**Determination of the share of As replaced by P yielding a specified density for GaInSbAs (P3m1)**

The question is at which share of As replaced by P the density of GaInSbAs (P3m1) comes to 5.069 g/cm³, within 0.020 g/cm³. It was answered by calculations with PBE using VASP 6.6.1. Results can be obtained at 0, 25, 50, 75 and 100 %, and at no other settings.

Initially, a value of 4.971 g/cm³ was obtained at 100 %.

With the first run placed at the end of the range and its value found to be too low, the settings on one side were excluded. The calculation at 50 % followed and gave 5.145 g/cm³.

By a linear estimate, the target is reached at about 72 %. The run at the nearest setting, 75 %, yielded 5.060 g/cm³.

This result is within the tolerance, so the search was concluded.